The aim of this search is to find which of 11 crystals that contain boron has a cohesive energy of 2.19 eV/atom, within 0.05 eV/atom. The cohesive energy is calculated with Hartree-Fock in VASP for one candidate at a time. Structural relaxation had been carried out with HSE06 before the properties were calculated.

For all candidates the mean atomic mass is available in advance, as shown below.

\begin{tabular}{lrr}
\hline
candidate & structure & mean atomic mass (u) \\
\hline
LiAgB2Se4 & I-4 & 57 \\
B4AsP3 & Cm & 26 \\
LiBS2 & I-42d & 20 \\
AlB2SbP2 & P3m1 & 39 \\
BP & wurtzite & 21 \\
LiAgB2S4 & I-4 & 33 \\
LiAgB2O4 & I-4 & 25 \\
B2AsP & Cm & 32 \\
AlB2SbAs2 & P3m1 & 53 \\
AgBS2 & I-42d & 46 \\
BAs & wurtzite & 43 \\
\hline
\end{tabular}

The choice was guided by a trend seen in earlier results for crystals that contain boron, namely that a higher mean atomic mass mostly comes with a lower cohesive energy. For LiBS2, the first candidate, the cohesive energy is 2.89 eV/atom. Since the result lies above the target, the next candidate should have a higher mean atomic mass. This is AlB2SbP2, with 39 u, and its calculation gives 2.50 eV/atom. A straight line through the last two results puts the target at a mean atomic mass of about 54 u. Of the remaining candidates, AlB2SbAs2 comes nearest, with 53 u, and it gives 2.23 eV/atom. This value meets the target within the tolerance, so this crystal is the one being looked for.